**The share of S replaced by Se at which FeCo8S8 (Fm-3m) reaches a target volume per atom**

At which share of S replaced by Se does the volume per atom of FeCo8S8 (Fm-3m) come to 14.002 Å³, within 0.090 Å³? We determine this with PBEsol in VASP. Only the settings 0, 37.5, 50, 75 and 100 % are open to calculation.

The first run, at 75 %, gives 14.733 Å³.

The result exceeds the target, but one run alone does not indicate the direction. A second run at 37.5 % gives 14.021 Å³. With this value inside the tolerance, no further run is needed.